Searching crystals of space group Cmmm for a target longitudinal speed of sound

Among 15 crystals of space group Cmmm, we looked for a longitudinal speed of sound of 4.229 km/s, within 0.100 km/s. The longitudinal speed of sound was computed with PBEsol in SIESTA 5.4.2 for one candidate at a time.

The table lists the mean atomic mass of each candidate, which was already known.

\begin{tabular}{lr}
\hline
candidate & mean atomic mass (u) \\
\hline
AuPd3 & 129 \\
TaMo & 138 \\
Sr4MgZnN4 & 50 \\
SnSiO4 & 35 \\
Cs2Pb2I3Br3 & 130 \\
CuAg2Rh & 96 \\
TaCr & 116 \\
YTaO4 & 56 \\
Al3Cu & 36 \\
CdCoF4 & 41 \\
GeSnO4 & 43 \\
ScTaO4 & 48 \\
TaAl & 104 \\
NbAl & 60 \\
AgPd3 & 107 \\
\hline
\end{tabular}

For crystals of space group Cmmm, earlier results show that the longitudinal speed of sound is mostly lower where the mean atomic mass is higher. The search made use of this.

1. We began with Al3Cu, which gives 6.570 km/s.
2. The result exceeds the target. TaAl, with its higher mean atomic mass of 104 u, gives 5.023 km/s.
3. The value is too high. The next candidate, AuPd3, has a higher mean atomic mass of 129 u and gives 4.232 km/s.

This crystal meets the target of 4.229 km/s, and the search ends.